**Tuning the volume per atom of TiSO5 (Pnma) through the strain along [010] under uniaxial stress**

Which strain along [010] under uniaxial stress brings the volume per atom of TiSO5 (Pnma) to 13.76 Å³, give or take 0.01 Å³? The answer comes from PBEsol calculations in VASP 6.6.1. No values are stored for settings other than -2, -1, 0, +1 and +2 %.

At 0 %, the starting run gives 13.74 Å³. It is known that stretching a crystal usually gives it more volume. With the current value too low, the next setting is +2 %, and it gives 13.87 Å³.

The target lies between the results at 0 % and +2 %, so the next run is at +1 %, between the two. It gives 13.80 Å³. Neither 0 % nor +1 % gives a result within the tolerance, even though these neighbouring settings enclose the target of 13.76 Å³. The better of the two is 0 %, at 13.74 Å³. A linear estimate between them puts the target at about +0.3 %.

Each run mentioned so far is given below, in order of execution.

| strain (%) | volume per atom (Å³) |
|---|---|
| 0 | 13.74 |
| 2 | 13.87 |
| 1 | 13.80 |